The volume per atom of La2ScGaO6 (P4/mmm) is to be brought to 11.58 Å³, within 0.06 Å³, by choosing the pressure. Each run is a MACE-MPA-0 calculation in MACE. The runs are restricted to 0, 5, 10 and 20 GPa, and no other settings are available.

Run 1 at 0 GPa: 12.74 Å³. The current result is too high. Given that pressure lowers the volume per atom, 10 GPa is the sensible next choice, and it yields 12.09 Å³. A linear estimate from the last two runs puts the target near 17.8 GPa. We take the closest setting, 20 GPa, and obtain 11.58 Å³. This is within the tolerance of the target, so the search ends here.